Task: find the biaxial strain in the (0001) plane at which BaGaAg2 (R-3m) has a mean nearest-neighbour distance of 2.852 Å, give or take 0.001 Å. Each run uses PBEsol in VASP. Calculations can be run at 0, +0.5, +1 and +1.5 %, and at no other setting.

Run one, at 0 %, returns 2.847 Å.

So far the value is too low. Since stretching a crystal usually moves its atoms apart, the search moves to +0.5 %. The result is 2.852 Å.

That lies within the tolerance. The search is complete after two runs.